Using PBEsol in GPAW, calculate the effective electron mass of 14 crystals that contain zinc one by one until one comes to 0.107 mₑ within 0.020 mₑ. From previous calculations, the minimum direct gap of each candidate is as follows.

\begin{tabular}{lr}
\hline
candidate & minimum direct gap (eV) \\
\hline
Ca3ZnO4 (Pm-3m) & 1.2 \\
ZnCdSi2S6 (R3) & 1.5 \\
Zn3CdS4 (Amm2) & 1.8 \\
CaZnO2 (P-4m2) & 1.8 \\
Mg3ZnSi2O8 (Pmc2\_1) & 4.2 \\
Mg5ZnTe6 (P31m) & 2.1 \\
Ca2ZnH6 (I4/mmm) & 2.0 \\
Zn3SnO4 (Cm) & 1.5 \\
ZnSiO3 (Imm2) & 2.5 \\
MgZnCd2O4 (Cm) & 0.4 \\
ZnCdHg2S4 (Amm2) & 0.3 \\
Zn3CdTe4 (Cm) & 1.0 \\
ZnSiO3 (R3c) & 3.7 \\
ZnSe (wurtzite) & 1.3 \\
\hline
\end{tabular}

Guide for the search: among crystals that contain zinc, the minimum direct gap and the effective electron mass have mostly risen together in earlier results, a larger minimum direct gap going with a larger effective electron mass. Run 1: Zn3CdTe4, with an effective electron mass of 0.079 mₑ. Result below target. Next candidate ZnSe, whose minimum direct gap of 1.3 eV is larger. It gives 0.097 mₑ. This crystal meets the target of 0.107 mₑ. Search ended after two runs.